One candidate at a time, the band gap of 10 crystals that contain sulfur is calculated with B3LYP in VASP until one lies within 0.06 eV of 1.17 eV. All calculations start from structures previously relaxed with r2SCAN. Known in advance, the mean atomic mass of the candidates is shown below.

| candidate | mean atomic mass (u) |
|---|---|
| CuInS2 (P-4m2) | 61 |
| Cd4Te2SeS (P3m1) | 102 |
| ZnS (P6_3mc) | 49 |
| SnPb4Se2S3 (I4/mmm) | 120 |
| Cd5HgTe3S3 (P3m1) | 103 |
| Mg8TeSe3S4 (P3m1) | 43 |
| Zn6Te3Se2S (P3m1) | 80 |
| In4TeS3 (Pm) | 85 |
| CuAgSb2S4 (Pmn2_1) | 68 |
| CdHgSeS (Ima2) | 106 |

Guiding the choice is a trend seen in earlier results for crystals that contain sulfur, where a higher mean atomic mass mostly goes with a smaller band gap.

A first calculation, for ZnS, yields a band gap of 3.73 eV.

With the result too high, CdHgSeS is chosen for its higher mean atomic mass of 106 u. It yields 1.13 eV.

Here the search stops, since this crystal meets the target within the tolerance.